### Finding the biaxial strain in the (001) plane that gives Sc3AlInN5 (Imm2) a chosen volume per atom

The volume per atom of Sc3AlInN5 (Imm2) is to reach 11.54 Å³ within 0.03 Å³. The biaxial strain in the (001) plane needed is found by calculations with PBE in VASP. Of all settings, only -1.5, -0.75, 0, +0.75 and +1.5 % can be used for runs.

At 0 %: 11.28 Å³. The result is too low, and stretching a crystal usually gives it more volume. The search therefore continues with +0.75 %, giving 11.41 Å³. A straight line through the last two runs reaches the target at about +1.50 %. The nearest available setting, +1.5 %, gives 11.54 Å³. This meets the target: 11.54 Å³ at +1.5 %, reached in three runs.

All runs, in the order made:

<table>
<tr><th>strain (%)</th><th>volume per atom (Å³)</th></tr>
<tr><td>0</td><td>11.28</td></tr>
<tr><td>0.75</td><td>11.41</td></tr>
<tr><td>1.5</td><td>11.54</td></tr>
</table>